The aim here is to find the pressure at which the lattice parameter c of ZrAg (P4/nmm) reaches 6.41 Å, within 0.01 Å. This is done with calculations using r2SCAN in the unnamed code. Only a fixed set of settings is available for the runs, namely 0, 3, 6, 9 and 12 GPa.

A first run is made at 0 GPa, and it gives 6.60 Å.

The current result is too high. From physics it is known that pressure usually shortens the lattice parameters. Following this, the next run used 3 GPa and gave 6.54 Å.

From the last two runs, a straight line would reach the target near 9.5 GPa. Since the nearest available setting is 9 GPa, the next run uses it and gives 6.45 Å.

Drawing a straight line through the last two results puts the target at about 11.7 GPa. The closest available setting is 12 GPa, and there the value is 6.41 Å.

This meets the target of 6.41 Å within the tolerance, and the search ends.